Maximum zone-centre phonon frequency without LO shift across crystals of space group P-4m2: a search for a target value

Among 9 crystals of space group P-4m2, we look for a maximum zone-centre phonon frequency without LO shift of 248.73 cm⁻¹ within 20.00 cm⁻¹, computing each candidate with PBEsol in CP2K 2026.2. The following table gives the mean nearest-neighbour distance of the candidates, as obtained in earlier calculations.

| candidate | mean nearest-neighbour distance (Å) |
|---|---|
| YNbO4 | 2.096 |
| SiGe2Sn | 2.510 |
| Si2GeSn | 2.497 |
| In2AsP | 2.593 |
| ZrHfO4 | 2.063 |
| HfGeO4 | 1.949 |
| Ga4Sb3P | 2.574 |
| CsIn2Ag2As3 | 2.812 |
| Zr2SiGeS2 | 2.622 |

Among crystals of space group P-4m2, a larger mean nearest-neighbour distance has mostly gone together with a lower maximum zone-centre phonon frequency without LO shift in earlier results, and the search makes use of this. The search opens with ZrHfO4. Its maximum zone-centre phonon frequency without LO shift is 665.06 cm⁻¹. This is too high, so we take a crystal with a larger mean nearest-neighbour distance next: Zr2SiGeS2, whose mean nearest-neighbour distance is 2.622 Å. It gives 324.13 cm⁻¹. Drawing a straight line through the last two results, we expect the target at a mean nearest-neighbour distance of about 2.746 Å. The nearest candidate left is CsIn2Ag2As3 (2.812 Å), which yields 187.57 cm⁻¹. After three runs, we stop the search. Judging from the results and the rule that guides the search, the wanted crystal has a mean nearest-neighbour distance between 2.622 Å and 2.812 Å. No remaining candidate has a mean nearest-neighbour distance in this interval. Of the computed crystals, CsIn2Ag2As3 comes closest, with 187.57 cm⁻¹.